### Finding the crystal among crystals that contain germanium with the wanted bulk modulus

We have 11 crystals that contain germanium and want one whose bulk modulus is 249 GPa, give or take 7 GPa. The bulk modulus is calculated with PBEsol in VASP 6.6.1, one candidate at a time. Here is the volume per atom of every candidate, as found in earlier calculations.

```
candidate             volume per atom (Å³)
ZnGeAsP (P3m1)                       21.20
HfGeN2O (I4mm)                       15.15
Sc2GeS (R-3m)                        18.68
LaGe3 (Cu3Au type)                   20.98
BeGeAsP (I2_12_12_1)                 18.41
MgCdGe2O6 (R3)                       10.56
GeSnPb2 (P-4m2)                      34.77
Ge2SnN4 (R3m)                        11.07
W3GeO8 (Immm)                        10.70
Si2GeC (I2_12_12_1)                  15.23
Si2GeSnO8 (P-1)                       9.23
```

Among crystals that contain germanium, a larger volume per atom has mostly gone with a lower bulk modulus in earlier results, so that is our guide here.

The first candidate is Sc2GeS, and it gives 90 GPa. The value is too low, so we went for Si2GeSnO8, which has a smaller volume per atom of 9.23 Å³. It gives 245 GPa. This crystal meets the target of 249 GPa, which completes the search.